**A worked search: shear modulus across crystals of two elements**

Which of 14 crystals of two elements has a shear modulus of 73 GPa, to within 2 GPa? We calculate the shear modulus for one candidate at a time, using MEAM in LAMMPS 22 Jul 2025.

Here is the volume per atom of each candidate, as found in earlier calculations.

| candidate | volume per atom (Å³) |
|---|---|
| CoCu (P-3m1) | 11.5 |
| MnFe6 (C2/m) | 11.8 |
| AlNi (P4/mmm) | 11.9 |
| FePd (R-3m) | 13.7 |
| NiCu4 (C2/m) | 11.6 |
| CoCu (WC type) | 11.6 |
| CoNi4 (C2/m) | 11.0 |
| CoNi4 (I4/m) | 11.0 |
| Ni3Pd (Cmmm) | 12.1 |
| Li3Mg5 (Im-3m) | 21.1 |
| FePd (P3m1) | 13.5 |
| MnNi3 (Cu3Au type) | 11.3 |
| Co2Cu (CdI2 type) | 11.4 |
| TiN (rock salt) | 9.5 |

A helpful pattern from earlier results on crystals of two elements is that a larger volume per atom usually comes with a lower shear modulus. We follow it when choosing.

First, CoCu (WC type): the calculation gives 64 GPa. That is too low, so we pick a crystal with a smaller volume per atom: CoNi4 (I4/m), whose volume per atom is 11.0 Å³. It gives 93 GPa. The result is above the target, so the next candidate should have a larger volume per atom. We choose Co2Cu, with 11.4 Å³, and get 70 GPa. We are below the target, so we go to MnNi3, whose volume per atom is smaller at 11.3 Å³. This gives 71 GPa. That is close enough to the target of 73 GPa, so the search ends with this crystal.